The aim is to identify, among 9 crystals that contain germanium, a crystal whose minimum direct gap is 4.0 eV within 0.1 eV. Calculations with BLYP in SIESTA are performed on one candidate at a time.

For each candidate the volume per atom is known from prior calculations, as set out below.

```
candidate          structure  volume per atom (Å³)
Ga4GeO8                 C2/m                11.866
ScTaPd2Ge2               R3m                19.589
HfGeO3      cubic perovskite                14.240
CsRbGeF6               F-43m                20.612
HfGeO4                 P-4m2                11.484
TiGeO4                 F-43m                23.809
ZrGeO4                 P-4m2                11.629
SiGeN2O                   Cc                13.553
SiGeO4                    Cc                15.441
```

In crystals that contain germanium, a larger volume per atom has usually been associated with a larger minimum direct gap. This observation, limited to crystals that contain germanium, guides the order in which candidates are examined.

The first calculation concerns HfGeO3 and yields a minimum direct gap of 1.9 eV. This result is too low, so a crystal with a larger volume per atom is taken next: ScTaPd2Ge2, whose volume per atom is 19.589 Å³. It gives 1.2 eV. The calculation for ScTaPd2Ge2 departs from the target rather than approaching it. This indicates that other factors besides the volume per atom play a part. The search goes on. As the result is too low, TiGeO4 is chosen next, its volume per atom of 23.809 Å³ being larger. It produces 4.0 eV. With this value the search is complete, as this crystal meets the requirement.